To find the biaxial strain in the (0001) plane at which the mean nearest-neighbour distance of AlN (wurtzite) is 1.8744 Å, within 0.0010 Å, I ran a series of calculations with MEAM in LAMMPS. I should add that I can only run the calculations at -2.25, -1.5, -0.75 and 0 % and at nothing in between.

The first setting was 0 %, with a result of 1.8930 Å.

Since the value was too high and stretching a crystal usually moves its atoms apart, the sensible next step was −1.5 %. It gave 1.8800 Å.

Drawing a straight line through the last two results puts the target at roughly −2.15 %. The closest setting I could use was −2.25 %, and there the result was 1.8739 Å.

Since this lies within the tolerance, the search was complete after three runs.